**Tuning the mean nearest-neighbour distance of LiInBi8Te14 (P2/m) by share of Bi replaced by Sb**

I wanted to know at which share of Bi replaced by Sb the mean nearest-neighbour distance of LiInBi8Te14 (P2/m) reaches 3.0392 Å, within 0.0030 Å. I answered this with calculations using PBE+D3(BJ) in VASP. Calculations are possible at 0, 12.5, 50 and 87.5 % only, and at no other setting.

My first run was at 50 %, and the result is 3.0041 Å. Too low, but from one run alone I could not tell which way to move. A second run at 12.5 % gives 3.0271 Å. The last step went the right way but not far enough, so I ran 0 %, further on. It gives 3.0395 Å. I accepted this value, since it lies within the tolerance, and made no further runs.